A search of crystals of space group Imm2 for a given band gap

The target is a band gap of 0.97 eV, within 0.05 eV, among 10 crystals of space group Imm2. Calculations with PBE in FLEUR MaX-R8.1 were done for one candidate at a time. All structures had first been relaxed with PBEsol, and these relaxed structures were then used for the calculations.

The following table lists the known mean atomic mass of each candidate.

| candidate | mean atomic mass (u) |
|---|---|
| TaNbC2 | 74.5 |
| In3As2P | 87.5 |
| Si3Ge2C | 40.3 |
| Al2InSb2As | 81.2 |
| ZnCdHgTe3 | 126.9 |
| TaNbP2 | 84.0 |
| AlGaInP3 | 50.7 |
| SiGe5 | 65.2 |
| AlGaInAs3 | 72.7 |
| AlGaInN3 | 42.3 |

Among crystals of space group Imm2, previous results show that the band gap is mostly smaller where the mean atomic mass is higher, so the choice was guided by the mean atomic mass.

I began with AlGaInP3, which gives 1.52 eV.

The value is above the target, so the next candidate has a higher mean atomic mass. This is TaNbC2 (74.5 u), which gives 0.00 eV.

Based on a straight line through the last two results, the mean atomic mass needed is about 59.3 u. The closest remaining candidate is SiGe5 (65.2 u), giving 0.35 eV.

The search therefore ended without a match. On the basis of the results so far and the rule guiding the search, the crystal being sought should have a mean atomic mass between 50.7 u and 65.2 u, yet none of the untried candidates falls within that range. The closest result was that of AlGaInP3, at 1.52 eV.